Which of the crystals of four elements has the wanted formation energy

The task: among 13 crystals of four elements, find a crystal with a formation energy of -1.17 eV/atom, within 0.10 eV/atom. CP2K 2026.2 with PBE calculates one candidate after another.

For each candidate, the volume per atom is already known from earlier calculations:

| candidate | structure | volume per atom (Å³) |
|---|---|---|
| LuZnTlC2 | P-4m2 | 18.984 |
| CdHgSeS | P222_1 | 28.595 |
| AuSnTeSe | R3m | 25.876 |
| PdIrSiGe | Pm | 15.621 |
| In4Sb2AsP | P222 | 32.454 |
| Zr2HfTiO8 | Cmmm | 12.384 |
| Si4Ge6SnPb | Cm | 24.832 |
| Y4AsClO4 | P2/m | 17.519 |
| GeBi2Te3Se | Imm2 | 34.804 |
| Ta2NbVSi4 | Pmmm | 15.171 |
| CoNiRu2Si8 | P2/m | 14.133 |
| MgHgTeSe | P4/mmm | 25.817 |
| Ga4AsP2N | R3m | 19.411 |

Among crystals of four elements, a larger volume per atom mostly goes with a higher formation energy, as earlier results show. The search uses this to choose its candidates.

The search starts with AuSnTeSe, whose formation energy comes out as -0.17 eV/atom. This is too high, so the next candidate has a smaller volume per atom: Ga4AsP2N, with 19.411 Å³. It gives -0.25 eV/atom. Too high, so we pick a crystal with a smaller volume per atom, namely CoNiRu2Si8 at 14.133 Å³. It yields -0.31 eV/atom. The result lies above the target. We therefore turn to Zr2HfTiO8, whose volume per atom of 12.384 Å³ is smaller, and obtain -3.31 eV/atom. The search ends here without a match. The results so far, together with the rule that guides the search, place the wanted crystal at a volume per atom between 12.384 Å³ and 14.133 Å³, but none of the untried candidates falls in that range. The closest result is that of CoNiRu2Si8, at -0.31 eV/atom.